## Finding a crystal with a target formation energy among crystals that contain sodium

Among 12 crystals that contain sodium, the goal is a formation energy of -2.3931 eV/atom, within 0.0800 eV/atom. Candidates are calculated individually with r2SCAN+rVV10 using VASP.

For each candidate we already have the volume per atom from earlier calculations:

| candidate | structure | volume per atom (Å³) |
|---|---|---|
| NaCdF3 | cubic perovskite | 16.521 |
| NaYSn2O6 | P4/mmm | 12.729 |
| Na2LiPb | F-43m | 24.845 |
| NaReO4 | I4_1/amd | 15.774 |
| NaMg2As2 | R-3m | 23.014 |
| Na2NbSbO6 | R-3 | 11.681 |
| NaTlS2 | R-3m | 21.821 |
| NaTlSe2 | R-3m | 24.943 |
| NaAl2As2 | R-3m | 22.024 |
| Na2Cu2TeSe | P4mm | 20.250 |
| NaTiO3 | P4mm | 12.788 |
| Na2Se2S | Cmc2_1 | 23.219 |

Earlier results show that, for crystals that contain sodium, those with a larger volume per atom mostly have a higher formation energy. The choice of candidates follows this.

For the first calculation I took NaReO4. The result is -1.8699 eV/atom. Too high, so the next choice is NaTiO3, whose volume per atom is smaller at 12.788 Å³. The result is -2.4198 eV/atom. With this result the crystal counts as a match for -2.3931 eV/atom, and no further candidates need to be checked.